My target is a mean nearest-neighbour distance of 2.563 Å for GaIn4As5 (Imm2), with a tolerance of 0.009 Å. I vary the share of As replaced by Sb and calculate each setting with LDA in CP2K. My runs are restricted to 0, 40, 60, 80 and 100 %.

At 100 % I get 2.730 Å. Since the first value, taken at one end of the available settings, was too high, the remaining candidates all lie on a single side. Next comes 60 %, and it gives 2.622 Å.

On a linear estimate through the last two runs, the target lies at about 38 %. I used 40 %, the nearest available, and obtained 2.592 Å. The result is still short of the target, so I went further, to 0 %. The result there is 2.546 Å. The results for 0 % and 40 %, two neighbouring settings, bracket the target of 2.563 Å, but both are outside the tolerance, so the search ends without a match. My closest result is 2.546 Å, for 0 %. A straight line between the two results meets the target at about 15 %.

The runs described in this report are summarised below in the order they were made.

```
share replaced (%)  mean nearest-neighbour distance (Å)
100                                               2.730
60                                                2.622
40                                                2.592
0                                                 2.546
```